### Solving for thickness of a film with (001) faces: the density of states near the Fermi level of Pt2Mo (Immm)

For Pt2Mo (Immm), we search for the thickness of a film with (001) faces at which the density of states near the Fermi level equals 1.94 states/eV per atom within 0.06 states/eV per atom. All runs use PBEsol in FLEUR MaX-R8.1. Before these calculations, r2SCAN relaxes the crystal structures. Only 4.1, 8.3, 12.4 and 16.5 Å are available as settings for the runs.

The first run, at 12.4 Å, gives 0.87 states/eV per atom.

This falls short of the target, and one point cannot tell the direction. A second run at 16.5 Å gives 0.80 states/eV per atom.

The value drifts away from the target, so we switch to 4.1 Å. The result is 1.91 states/eV per atom.

With this run the target 1.94 states/eV per atom is met within the tolerance. The search is complete after three runs.